Screening crystals that contain tantalum by mean nearest-neighbour distance

Problem: which of 9 crystals that contain tantalum has a mean nearest-neighbour distance of 2.73 Å, within 0.03 Å? The mean nearest-neighbour distance is calculated with LDA in GPAW 26.7.0, one candidate at a time.

The candidates, with their known mean atomic mass:

| candidate | structure | mean atomic mass (u) |
|---|---|---|
| TaSiGe | Cm | 93.9 |
| TiTaCu2 | Heusler | 89.0 |
| Ba2TaBiO6 | Fm-3m | 76.1 |
| TaMo2 | P4/mmm | 124.3 |
| Hf2Ta3 | C2/m | 180.0 |
| TaAlSiGeO8 | I-4m2 | 36.4 |
| TiTa | P3m1 | 114.4 |
| TaRuN | P4/nmm | 98.7 |
| TaW2 | I4/mmm | 182.9 |

The choice is guided by earlier results for crystals that contain tantalum: in these, a higher mean atomic mass mostly comes with a larger mean nearest-neighbour distance.

1. We start with TiTaCu2. The result is 2.62 Å.
2. To raise the result, TaRuN is taken next, with a higher mean atomic mass of 98.7 u. It gives 2.09 Å.
3. Contrary to the rule of thumb, TaRuN lies further from the target. Hence the mean atomic mass does not decide alone, and the search goes on. To raise the result, Hf2Ta3 is taken next, with a higher mean atomic mass of 180.0 u. It gives 2.81 Å.
4. To lower the result, TaMo2 is taken next, with a lower mean atomic mass of 124.3 u. It gives 2.72 Å.

This crystal meets the target 2.73 Å within the tolerance, so it is the one sought. The search ends after four runs.